To find the strain along [1-100] under uniaxial stress at which the volume per atom of Zn2Cd3Se2S3 (R3m) comes to 23.709 Å³ within 0.020 Å³, we ran PBEsol calculations in VASP 6.6.1. Runs were only possible at -4.5, -3, -1.5 and 0 %.

Starting at 0 %, we obtained 23.813 Å³.

Because stretching a crystal usually gives it more volume and the last result was too high, the next setting followed directly: −1.5 %. Its run gave 23.695 Å³. This was within the tolerance, so the search ended after two runs.